The biaxial strain in the (001) plane at which BaZrO3 (cubic perovskite) reaches a given mean nearest-neighbour distance

Question: at which biaxial strain in the (001) plane does the mean nearest-neighbour distance of BaZrO3 (cubic perovskite) reach 2.290 Å, within 0.001 Å? Calculations with AM05 in Quantum ESPRESSO 7.5 answer it. The set of possible settings is fixed. It consists of 0, +1.5, +3 and +4.5 %.

First run: +1.5 %, giving 2.280 Å. Because stretching a crystal usually moves its atoms apart and the current value is too low, the next setting to try is +4.5 %. This yields 2.300 Å. The last two runs define a straight line. It hits the target near +3.0 %. The run at +3 %, the nearest setting, gives 2.290 Å. The target was 2.290 Å. This result is within the tolerance, so the search ends.